**Finding a crystal of the required electron affinity among films that contain phosphorus**

This search goes through 8 films that contain phosphorus one at a time, calculating the electron affinity with r2SCAN in VASP, until one reaches 5.0 eV within 0.1 eV. Values of band gap already calculated for the candidates:

```
candidate,crystal structure,film,band gap (eV)
Al3As2P(100),I-4m2,10.0 Å,1.2
Al4GaP5(100),Imm2,5.8 Å,0.7
Ga5P4N(100),Imm2,5.6 Å,0.8
GaIn2AsP2(010),Imm2,18.4 Å,1.2
Al2AsP(11-20),R3m,5.9 Å,0.6
Al2GaAsP2(11-20),P3m1,7.8 Å,1.6
Al5As3P2(11-20),R3m,7.9 Å,1.6
Sr3P4(010),Fdd2,4.3 Å,1.6
```

The choice is steered by earlier results for films that contain phosphorus, in which band gap and electron affinity mostly move in opposite directions, a larger band gap going with a smaller electron affinity.

The first candidate is Sr3P4(010), and its electron affinity comes out as 1.7 eV. The value falls short, so we pick Al4GaP5(100), with a smaller band gap of 0.7 eV. Result: 5.0 eV. This is the crystal we were looking for, so the search stops here.